### Adjusting the thickness of a film with (11-20) faces to set the work function of WP (WC type)

To determine at which thickness of a film with (11-20) faces the work function of WP (WC type) comes to 4.971 eV (within 0.010 eV), we performed a series of LDA calculations with GPAW 26.7.0. The geometries were taken from earlier relaxations performed with PBEsol. Runs can be carried out only at 4.8, 6.4, 8 and 9.6 Å, with no intermediate settings.

The search starts at 4.8 Å with a result of 4.762 eV. With the first run placed at one end of the range of settings and its result too low, all remaining candidates lie on a single side. Among them, 8 Å comes next, and it gives 4.945 eV. The last step went in the right direction but not far enough, so we continued further to 9.6 Å, which gives 4.969 eV. This value is within the tolerance, so the search ends after three runs.